Finding the strain along [1-100] under uniaxial stress that gives Al2GaAs3 (P3m1) a chosen uniaxial stress

For Al2GaAs3 (P3m1), what strain along [1-100] under uniaxial stress gives a uniaxial stress of 1.66 GPa within 0.20 GPa? Calculations with LDA, done in GPAW, will tell us. Only a fixed set of settings is available for the runs, namely -1.6, -0.8, +0.8 and +1.6 %.

At −0.8 %, the starting point, the calculation yields −0.90 GPa.

The result so far is too low. Since more stretching needs more tensile stress, the next setting should lie on the side that corrects this, so we ran +1.6 %, which gave 1.79 GPa. This meets the target within the tolerance, and the search stops here. All together, two runs were made.